**Exercise: matching a Young's modulus within a set of crystals of three elements**

Using UPET 0.3.1 and PET-MAD-S 1.6, the Young's modulus of 10 crystals of three elements is calculated candidate by candidate until one reaches 291.09 GPa within 7.00 GPa. From earlier calculations we already have the volume per atom for every candidate:

```
candidate,structure,volume per atom (Å³)
WSiC2,R3m,11.4
Al3In4As7,C2,25.9
Ba2HF3,R3m,19.9
Hf2SnN4,Imma,13.1
Al4CuW,Cmme,16.1
Li2ZnAl,F-43m,14.7
NbW2Mo,Pm,16.4
TaNbW2,C2/m,16.9
CuAu2Sn,P4mm,17.9
Sn8Se5S3,C2/m,26.4
```

To guide the choice, we use a trend from earlier results for crystals of three elements: those with a larger volume per atom mostly have a lower Young's modulus.

1. We begin with Al3In4As7 and obtain 80.19 GPa.
2. Too low, then. Next is Hf2SnN4, whose volume per atom of 13.1 Å³ is smaller, and it yields 240.12 GPa.
3. To bring the value up, the next candidate has a smaller volume per atom: WSiC2 (11.4 Å³). It returns 291.63 GPa.

With this crystal the search ends after three runs.